Search for the share of Al replaced by Ga that brings the band gap of AlInAs2 (P-4m2) to 0.32 eV, within 0.04 eV. The values are calculated with PBE in VASP 6.6.1. The geometries come from an earlier relaxation with PBEsol. Only the following settings are available: 0, 25, 50 and 100 %.

First run: 25 %, giving 0.44 eV. This is too high. One run does not show the direction. A second run at 0 % gives 0.73 eV. The value moved away from the target. A run on the other side, at 50 %, gives 0.31 eV. The result is close enough to the target 0.32 eV. No further run is needed.